The aim here is to find the share of Zn replaced by Mg for which Zn3CdO4 (Pm) has a volume per atom of 12.97 Å³, to within 0.02 Å³. Calculations were carried out with SIESTA at the PBEsol level. Runs are available at 0, 33.3, 66.7 and 100 % and at no other settings.

We began at 100 %, which yields 13.06 Å³.

Since the first run was made at an extreme setting and the value obtained was too high, the remaining settings all lie on one side. Of these, 33.3 % is the next, and it gives 12.86 Å³.

A straight line through the last two runs reaches the target at about 70 %. The nearest available setting is 66.7 %, which gives 12.96 Å³.

With the target of 12.97 Å³ now matched within the tolerance, the search ends after three runs.

The runs discussed in this section are tabulated below in order of execution.

| share replaced (%) | volume per atom (Å³) |
|---|---|
| 100 | 13.06 |
| 33.3 | 12.86 |
| 66.7 | 12.96 |